The task: among 11 crystals of space group P4/nmm, find one with a density of states near the Fermi level of 0.65 states/eV per atom, within 0.02 states/eV per atom. Each candidate is calculated in turn with PBE in FLEUR. The geometry was not relaxed here. That step used r2SCAN beforehand. For every candidate, the mean atomic mass is known in advance:

\begin{tabular}{lr}
\hline
candidate & mean atomic mass (u) \\
\hline
NbAu & 145 \\
NbAg & 100 \\
Be2CdGe2 & 55 \\
TiAu & 122 \\
ZrCuSi2 & 53 \\
MgAu & 111 \\
TaNb & 137 \\
NbW & 138 \\
TiAg & 78 \\
GaAu & 133 \\
CaBe2Ge2 & 41 \\
\hline
\end{tabular}

The choice is guided by earlier results. In crystals of space group P4/nmm, a higher mean atomic mass mostly comes with a higher density of states near the Fermi level.

1. Candidate one is TiAg. Its calculated density of states near the Fermi level is 0.48 states/eV per atom.
2. The value is below the target. Next is MgAu, with a higher mean atomic mass of 111 u. It gives 0.35 states/eV per atom.
3. The result for MgAu moved away from the target. The rule of thumb failed here. Mean atomic mass is not all that counts. The search goes on. Since the result lies below the target, I pick NbAu, whose mean atomic mass is higher at 145 u. It gives 0.66 states/eV per atom.

Close enough. This is the crystal with a result near 0.65 states/eV per atom, and no more candidates are needed.